The aim is to find which of 12 crystals of space group Immm has a density of 5.81 g/cm³ to within 0.10 g/cm³. Candidates are taken one at a time and calculated with MACE-MPA-0 in MACE. Below are the candidates together with their known mean atomic mass.

\begin{tabular}{lr}
\hline
candidate & mean atomic mass (u) \\
\hline
Fe3Pd & 68.49 \\
TiVSi2 & 38.74 \\
Ti3GeO8 & 28.69 \\
Nb2NiSi2 & 60.14 \\
TaBi2SbO8 & 70.72 \\
Rb2NiTe2 & 96.97 \\
Ga3RuC4 & 44.79 \\
TaNbV2S8 & 52.69 \\
AlNiF5 & 25.81 \\
Sc6InN7 & 34.47 \\
Lu2Sc3N5 & 55.48 \\
Sr2Cu3O5 & 44.59 \\
\hline
\end{tabular}

Earlier results for crystals of space group Immm show that those with a higher mean atomic mass mostly also have a higher density. We used this to guide the choice of candidates. Our first candidate, Sc6InN7, gives a density of 4.90 g/cm³. Since the value is too low, the next choice is Ga3RuC4, with a higher mean atomic mass of 44.79 u. Its result is 6.78 g/cm³. A linear estimate from the last two results gives a mean atomic mass of about 39.47 u. The closest remaining candidate is TiVSi2, at 38.74 u. It gives 4.70 g/cm³. A straight-line estimate through the latest two results gives a mean atomic mass of about 41.97 u. Of the candidates not yet calculated, Sr2Cu3O5 lies nearest, at 44.59 u, and yields 5.81 g/cm³. This crystal is the one the search was after. Finding it took four runs in total.